At which biaxial strain in the (001) plane does the minimum direct gap of Cs2SnPbI6 (P4/m) come to 0.65 eV, within 0.01 eV? We answer this with PBEsol runs in GPAW. The setup allows runs at -3, -2, -1 and 0 % and at no other settings.

We begin with 0 %, which yields 0.71 eV.

At the extreme setting tried first, the value is too high, so only one direction is open. The next run takes −2 % and returns 0.56 eV.

We fit a straight line to the last two runs, which hits the target near −0.8 %. The run at −1 %, closest to that, gives 0.64 eV.

This is within the tolerance, so the search stops here.